### Setting the pressure to reach a chosen maximum atomic spin moment in V2Se2S (P-3m1)

The aim is to find the pressure that gives V2Se2S (P-3m1) a maximum atomic spin moment of 1.974 μB, to within 0.010 μB. We run calculations with rSCAN in VASP to find it. The structures used here come from an earlier relaxation with PBE+D3(BJ). The runs are limited to 0, 1, 3 and 4 GPa.

We start at 0 GPa. The result is 2.007 μB. The search started at one end of the range, and the result was too high. That leaves only the settings on one side. I chose 3 GPa for the next run. The result was 1.694 μB. The target falls between the runs at 0 GPa and 3 GPa. The next run is at 1 GPa, in between. It gives 1.973 μB. This is within the tolerance of the target, so the search ends.